Finding the biaxial strain in the (001) plane at which Ge2CO2 (I-4m2) reaches a given maximum zone-centre phonon frequency without LO shift

Runs with PBE+D3(BJ) in VASP were made to find the biaxial strain in the (001) plane at which Ge2CO2 (I-4m2) had a maximum zone-centre phonon frequency without LO shift of 799.75 cm⁻¹, within 2.00 cm⁻¹. The set of settings at which runs could be made was restricted to -2.4, -1.6, -0.8 and 0 %.

At -0.8 %, the first run gave 787.11 cm⁻¹.
The value was below the target. Since one run gave no direction, a second run followed at -2.4 %, giving 812.12 cm⁻¹.
A straight line through the last two runs reached the target at about -1.61 %. The nearest setting available was -1.6 %, which gave 799.57 cm⁻¹.
This was within the tolerance of the target, and the search ended after three runs.

For reference, the runs described above are listed below in the order in which they were made.

| strain (%) | max. phonon at Γ, no LO shift (cm⁻¹) |
|---|---|
| -0.8 | 787.11 |
| -2.4 | 812.12 |
| -1.6 | 799.57 |